## Search over pressure for a target lattice parameter a in Hf4Co7Ge6 (Im-3m)

To find the pressure at which the lattice parameter a of Hf4Co7Ge6 (Im-3m) comes to 7.696 Å within 0.007 Å, we ran PET-OMAD-S calculations in UPET. Runs were only possible at 0, 2.5, 5 and 7.5 GPa.

The first run, at 0 GPa, gave 7.745 Å. Because pressure usually shortens the lattice parameters and the last result was too high, the next setting followed directly: 5 GPa. Its run gave 7.677 Å. A straight line through the last two runs reached the target at about 3.6 GPa. The nearest available setting was 2.5 GPa, which gave 7.710 Å. We found no setting that hit 7.696 Å within the tolerance. The neighbouring settings 2.5 GPa and 5 GPa fell on either side of it, and the closer result came from 2.5 GPa, at 7.710 Å. A straight line through both results crossed the target near 3.6 GPa.